**The minimum optical phonon frequency across crystals that contain aluminium and the choice of a candidate**

Which of 16 crystals that contain aluminium has a minimum optical phonon frequency of 102.8 cm⁻¹, to within 10.0 cm⁻¹? To answer this, the minimum optical phonon frequency is calculated candidate by candidate with LDA, using GPAW 26.7.0. The starting point is the volume per atom of the candidates, taken from earlier calculations and given in the following table.

| candidate | structure | volume per atom (Å³) |
|---|---|---|
| Al2CS | R3m | 14.99 |
| Li2AlPt | F-43m | 13.14 |
| AlAg | I4_1/amd | 15.75 |
| NbAlRh2 | P4/mmm | 13.98 |
| TiAl3 | I4/mmm | 15.17 |
| AlCuTe2 | P3m1 | 26.13 |
| Al3As2P | P3m1 | 21.59 |
| ScAlPd2 | Heusler | 15.24 |
| InAlSb2 | P-4m2 | 30.61 |
| Al2Co | antifluorite | 14.32 |
| HfAlPd2 | Heusler | 15.64 |
| Al2CuAg | P-6m2 | 14.34 |
| AlB2 | P6/mmm | 8.24 |
| NbAlCo2 | P4/mmm | 12.12 |
| Al3SbAs2 | P3m1 | 24.29 |
| Al2Co | I4/mmm | 12.24 |

In earlier results for crystals that contain aluminium, those with a larger volume per atom have mostly shown a lower minimum optical phonon frequency, and the selection of candidates relies on this.

The first candidate is InAlSb2, for which the minimum optical phonon frequency comes out as 49.0 cm⁻¹. Because the last result is too low, we move to AlCuTe2, whose volume per atom of 26.13 Å³ is smaller. The calculation yields 34.0 cm⁻¹. With AlCuTe2 the value moved in the wrong direction, so the volume per atom alone does not decide the result. Nevertheless, the search is continued. To raise the value toward the target, a crystal with a smaller volume per atom is chosen next: Al3SbAs2, at 24.29 Å³, which gives 51.6 cm⁻¹. The straight line through the last two results hits the target near 18.94 Å³ in volume per atom. Of the crystals left, Al3As2P is nearest, with 21.59 Å³. It comes out at 66.1 cm⁻¹. From the last two results on a straight line, the target lies at about 14.76 Å³ in volume per atom. The run on Al2CS (14.99 Å³) gives 144.8 cm⁻¹. Since the result lies above the target, we turn to a crystal with a larger volume per atom, namely AlAg at 15.75 Å³. It gives 104.7 cm⁻¹. This crystal thus meets the target within the tolerance, which concludes the search after six runs.